Cd2Ag4GeSnS8 (Pm): finding the pressure that gives a chosen minimum direct gap

For Cd2Ag4GeSnS8 (Pm), the minimum direct gap depends on the pressure. Runs with PBEsol in VASP are used to find where it equals 0.42 eV, within 0.01 eV. The available runs are limited to 0, 1.5, 3 and 4.5 GPa.

At 1.5 GPa, the calculation yields 0.40 eV. The result lies below the target. A single run cannot reveal the trend, so the next run is at 4.5 GPa. The value there is 0.49 eV. The runs at 1.5 GPa and 4.5 GPa lie on either side of the target. We therefore calculate at 3 GPa, obtaining 0.45 eV. The search therefore finds no suitable setting. The target of 0.42 eV lies between the results of the adjacent settings 1.5 GPa and 3 GPa. Both lie outside the tolerance. The closer one is 1.5 GPa, which yields 0.40 eV. Interpolating linearly between the two gives about 2.1 GPa.